Calculations with r2SCAN in the unnamed plane-wave code are used to identify, among 16 films that contain platinum, a crystal with a density of states near the Fermi level of 0.849 states/eV per atom, within 0.030 states/eV per atom. Candidates are taken one at a time.

For each candidate, the mean nearest-neighbour distance has been determined in earlier calculations:

| candidate | crystal structure | film | mean nearest-neighbour distance (Å) |
|---|---|---|---|
| Fe3Pt(311) | Cu3Au type | 4.4 Å | 2.4895 |
| PtGe(010) | Pnma | 9.2 Å | 2.4642 |
| PaPt3(0001) | P6_3/mmc | 7.5 Å | 2.8440 |
| Ag2Pt(001) | – | 12 Å, Pt at the surface | 2.8292 |
| Ga3Pt2(0001) | P-3m1 | 21.0 Å | 2.5418 |
| CaGaPt(010) | Pnma | 8.8 Å | 2.6567 |
| Fe2Co3Pt(100) | – | 8 Å, Pt at the surface | 2.4347 |
| Ta8Pt(100) | I4/mmm | 9.6 Å | 2.7692 |
| AgPtBi2(10-10) | P-3m1 | 7.7 Å | 2.7893 |
| Ta10CoPtMo8(110) | – | 9 Å, Pt at the surface | 2.6780 |
| Al5Ni2PtRu2(110) | P4/mmm | 6.4 Å | 2.4856 |
| Ni2Pd3PtSi3(010) | Amm2 | 5.3 Å | 2.3074 |
| Al4CuPt(11-20) | R-3m | 8.2 Å | 2.4625 |
| ZrPtGe2(100) | Pmn2_1 | 8.1 Å | 2.5818 |
| Co2PdPtSi4(010) | – | 12 Å, Pd at the surface | 2.2843 |
| GdZrPt6(111) | – | 9 Å, Zr at the surface | 2.7980 |

In selecting candidates, use was made of the observation that films that contain platinum with a larger mean nearest-neighbour distance mostly have a higher density of states near the Fermi level, according to earlier results.

1. The first candidate is Ga3Pt2(0001), with a calculated density of states near the Fermi level of 0.220 states/eV per atom.
2. Since the result is too low, PaPt3(0001) is chosen next for its larger mean nearest-neighbour distance of 2.8440 Å. Its calculated value is 0.928 states/eV per atom.
3. A linear estimate from the last two results places the target near a mean nearest-neighbour distance of 2.8103 Å. The closest remaining candidate is GdZrPt6(111) (2.7980 Å), which gives 0.833 states/eV per atom.

This crystal is therefore the one sought.